Matching a prescribed maximum zone-centre phonon frequency without LO shift within crystals that contain zinc

Which of 9 crystals that contain zinc has a maximum zone-centre phonon frequency without LO shift of 354 cm⁻¹, to within 10 cm⁻¹? The maximum zone-centre phonon frequency without LO shift is obtained candidate by candidate from PBE+D3 calculations in VASP. The mean nearest-neighbour distance of every candidate is known from earlier calculations and is given in the following table.

| candidate | mean nearest-neighbour distance (Å) |
|---|---|
| Zn2CuAu (Heusler) | 2.6465 |
| Zn2AgAu (Heusler) | 2.7340 |
| Zn2PCl (P3m1) | 2.3422 |
| ZnHgTeSe (Pmm2) | 2.5809 |
| Zn2TeS (P-4m2) | 2.4414 |
| Mg3ZnO4 (Cmmm) | 2.1027 |
| ZnCdO2 (P3m1) | 2.0413 |
| Mg3ZnS4 (Cmmm) | 2.5703 |
| Mg3ZnSe4 (Cmmm) | 2.6928 |

Among crystals that contain zinc, a larger mean nearest-neighbour distance has in earlier results mostly gone together with a lower maximum zone-centre phonon frequency without LO shift, and the selection follows this relation. The initial calculation, for ZnCdO2, yields 519 cm⁻¹. As the result exceeds the target, the next candidate has a larger mean nearest-neighbour distance. This is Zn2PCl, at 2.3422 Å, which gives 352 cm⁻¹. This crystal is therefore the one sought, and the search ends.